We look for the strain along [100] under uniaxial stress that gives AlCuTe2 (I-42d) a volume per atom of 27.00 Å³, within 0.01 Å³. Each run is a PBEsol calculation in VASP 6.6.1. Runs were possible at a fixed set of settings only. These were -1.6, -0.8, 0, +0.8 and +1.6 %.

We start at 0 %. The result is 26.91 Å³. The search tries +0.8 % next and gets 26.96 Å³. The reason for this choice is simple. The value was too low, and stretching a crystal usually gives it more volume. A straight line through the last two runs hits the target at about +1.44 %. The nearest available setting is +1.6 %. It gives 27.02 Å³. The best the search can offer is +1.6 %, with 27.02 Å³. It is not within the tolerance. The target of 27.00 Å³ lies between the results for the neighbouring settings +0.8 % and +1.6 %. On a straight line between those results, it would be reached at about +1.33 %.